This search looks for the biaxial strain in the (001) plane at which the in-plane stress of SnSiO4 (Pmn2_1) hits −3.58 GPa to within 0.40 GPa, using PBE as implemented in Quantum ESPRESSO. Runs are possible only at -1, -0.5, +0.5 and +1 %.

We start at +1 % and get 3.55 GPa. The value so far is too high. Since more stretching needs more tensile stress, the next setting to try is +0.5 %, which gives 1.83 GPa. From the last two runs, a straight line predicts the target at roughly −1.07 %. The nearest setting on offer is −1 %. It yields −3.57 GPa. That meets the target of −3.58 GPa within the tolerance, so no further runs are needed.